Our question is simple to state: what biaxial strain in the (001) plane brings the density of SrCaRu2O6 (I-42m) to 6.09 g/cm³, to within 0.01 g/cm³? Calculations with r2SCAN in VASP 6.6.1 will tell us. Runs are available at -2.4, -1.6, -0.8 and 0 % and at no other settings.

The first run, at 0 %, gives 5.97 g/cm³. It helps to recall that stretching a crystal usually lowers its density. With the value too low, this points us toward -0.8 %, which gives 6.03 g/cm³.

Drawing a straight line through the last two results, we expect the target near -1.60 %. We run at -1.6 %, the closest setting we can use, and get 6.09 g/cm³. That is within the tolerance, and no further runs are needed.